Finding the biaxial strain in the (001) plane that gives FeCo (Cmmm) a chosen volume per atom

Which biaxial strain in the (001) plane gives FeCo (Cmmm) a volume per atom of 11.03 Å³, within 0.03 Å³? To find out, we calculate the volume per atom with PBE in VASP at several settings. The choice is restricted to -3, -2, -1 and 0 %, since these are the only settings at which a run can be made.

Our first calculation is made at 0 %. It gives 11.42 Å³. So far the value is too high. Physics gives a clear hint here: stretching a crystal usually gives it more volume. Following that hint, we move to -1 % and obtain 11.27 Å³.

The last two points, joined by a straight line, reach the target at about -2.6 %. At -3 %, the nearest setting, the result is 10.98 Å³. Since -3 % and -1 % bracket the target, the next run is at -2 %, between the two. The result is 11.12 Å³. Linear interpolation between -3 % and -2 % suggests the target of 11.03 Å³ would be reached at about -2.6 %, but that is not one of the available settings. Neither -3 % nor -2 % lands within the tolerance. The closer one is -3 %, which gives 10.98 Å³.